Pressure as a control parameter for the volume per atom of Zr2HfO6 (I4/mmm)

Calculations with MACE-MPA-0+D3(BJ) in MACE 0.3.16 are used to locate the pressure at which Zr2HfO6 (I4/mmm) has a volume per atom of 10.959 Å³, within 0.020 Å³. Calculations are available only at 0, 3, 6 and 12 GPa.

A first calculation at 12 GPa yields 10.607 Å³. It is known that pressure lowers the volume per atom. Given a result that is too low, the search continued with 6 GPa, which gave 10.828 Å³. From a linear estimate through the last two points, the target lies at about 2.4 GPa. The next run therefore uses 3 GPa and gives 10.949 Å³. This satisfies the tolerance around the target 10.959 Å³, and the search concludes after three runs.